Picking a crystal by its maximum zone-centre phonon frequency without LO shift among crystals of space group P-43m

So we have 16 crystals of space group P-43m to pick from. Target maximum zone-centre phonon frequency without LO shift: 146 cm⁻¹, tolerance 20 cm⁻¹. Calculations are PET-OMat-S in UPET 0.3.1, one crystal at a time.

First, the bulk modulus of each candidate. These come from earlier calculations.

| candidate | bulk modulus (GPa) |
|---|---|
| Na2Cd3Se4 | 32.38 |
| Na3CaYTe4 | 26.19 |
| Si3Bi4 | 35.61 |
| Sr4GeBr4 | 22.77 |
| B4PN3 | 281.01 |
| MgMn3Te4 | 38.42 |
| Mg4Se3S | 46.72 |
| NaAg3Cl4 | 25.93 |
| Mo3SiC4 | 217.34 |
| Si7Sn | 78.32 |
| TiSi3Ge4 | 63.24 |
| ZnCd3S4 | 56.76 |
| V4Ni4Si3Sn | 153.26 |
| LiAg3Cl4 | 27.43 |
| Ge5C3 | 125.21 |
| Mg3Cu3Sb4 | 50.80 |

Earlier results on crystals of space group P-43m tell us something. Bulk moduli and maximum zone-centre phonon frequencies without LO shift mostly rise together there. A higher bulk modulus points to a higher maximum zone-centre phonon frequency without LO shift. That guides the search.

For Si3Bi4, the maximum zone-centre phonon frequency without LO shift is 323 cm⁻¹. That's our starting point. Too high. So next we want a lower bulk modulus. That's Sr4GeBr4, at 22.77 GPa. It gives 149 cm⁻¹. That is within the tolerance of the target. So we have found it, after two runs.